# Biaxial strain in the (100) plane needed for a given volume per atom in TiMoSi2Ge2 (C2)

Goal: find the biaxial strain in the (100) plane at which the volume per atom of TiMoSi2Ge2 (C2) reaches 14.621 Å³, within 0.040 Å³. Calculations with PBEsol in GPAW. Runs are possible only at -1.2, 0, +1.2 and +2.4 %.

The first calculation, at −1.2 %, returns 14.111 Å³. As stretching a crystal usually gives it more volume, a value that is too low calls for a step toward 0 %. That run gives 14.358 Å³. A straight line through the last two runs reaches the target near +1.3 %. Nearest available setting +1.2 % gives 14.615 Å³. This is within tolerance of the target, so the search ends.